Search over biaxial strain in the (100) plane for a target mean nearest-neighbour distance in SrTiSnPbO6 (I-4)

This search aimed to find the biaxial strain in the (100) plane that brings the mean nearest-neighbour distance of SrTiSnPbO6 (I-4) to 2.058 Å, within 0.001 Å. All runs used LDA in GPAW. Runs were only possible at -1.5, -0.75, 0, +0.75 and +1.5 %.

A first run was made at 0 % and gave 2.078 Å.
Because stretching a crystal usually moves its atoms apart and the last result was too high, the next setting followed directly: -1.5 %. Its run gave 2.058 Å.
The value was within the tolerance, so we stopped after two runs.